A worked search: matching a target maximum zone-centre phonon frequency without LO shift among crystals that contain aluminium

Here we search 10 crystals that contain aluminium for one with a maximum zone-centre phonon frequency without LO shift of 309.9 cm⁻¹, with a tolerance of 20.0 cm⁻¹. Each step is a MACE-MPA-0 calculation in MACE 0.3.16 for a single candidate.

Each candidate's mean atomic mass is known in advance and appears in the table.

| candidate | structure | mean atomic mass (u) |
|---|---|---|
| Al3InN4 | I4/mmm | 31.47 |
| AlBiSbAs | R3m | 108.16 |
| AlInCO | P6_3mc | 42.45 |
| Zr4AlC3 | P6_3/mmc | 53.49 |
| Li2Al2SeS3 | C2 | 30.37 |
| Al2SbP | P3m1 | 51.67 |
| Al4NiPt | I422 | 60.28 |
| Al2In4Sb5N | P3m1 | 94.67 |
| Ba10Al10InSn | Pmm2 | 85.30 |
| Li2AlGaO4 | P-3m1 | 21.82 |

A useful pattern from earlier results: among crystals that contain aluminium, a higher mean atomic mass mostly comes with a lower maximum zone-centre phonon frequency without LO shift. We will use this as a guide. First up is Al2SbP, for which we obtain 394.5 cm⁻¹. Too high. The next candidate should have a higher mean atomic mass, so we take Al4NiPt, at 60.28 u, and get 314.5 cm⁻¹. This is within the tolerance of the target, so this crystal is the one we were looking for.